### A search over the pressure for a chosen Fermi velocity of NbW (Cmmm)

At which pressure does the Fermi velocity of NbW (Cmmm) reach 7.7 ×10⁵ m/s, within 0.1 ×10⁵ m/s? We answer this with a series of PBEsol calculations in GPAW 26.7.0. Runs were possible at 0, 3, 6, 9 and 12 GPa and at no other settings, which limits the question to these points.

The search opens with a run at 0 GPa, which gives 7.5 ×10⁵ m/s. With the first run at a limit of the range and its value too low, the search could move in one direction only. It turned next to 6 GPa, and the result was 7.9 ×10⁵ m/s. A linear estimate from the last two runs points to about 3.0 GPa, so we run at 3 GPa, the closest available setting, and obtain 7.7 ×10⁵ m/s. The value is therefore acceptable, and the search concludes after three runs in total.